# Tuning the lattice parameter b of Si8GeSn3 (Cm) through the share of Sn replaced by Pb

We look for the share of Sn replaced by Pb that brings the lattice parameter b of Si8GeSn3 (Cm) to 4.1286 Å (tolerance 0.0030 Å), calculating with PBE in SIESTA. The choice is limited to 0, 33.3, 66.7 and 100 %. Settings in between can't be run.

At 33.3 %, the result is 4.1106 Å. The value is below the target. To see which way the setting acts, we try 100 % and get 4.1427 Å. Going by a straight line through the last two results, the target should be near 71 %. At 66.7 %, the nearest setting, we get 4.1288 Å. This meets the target, and we stop.

All runs described above, in the order they were made:

```
share replaced (%)   b (Å)
33.3                4.1106
100                 4.1427
66.7                4.1288
```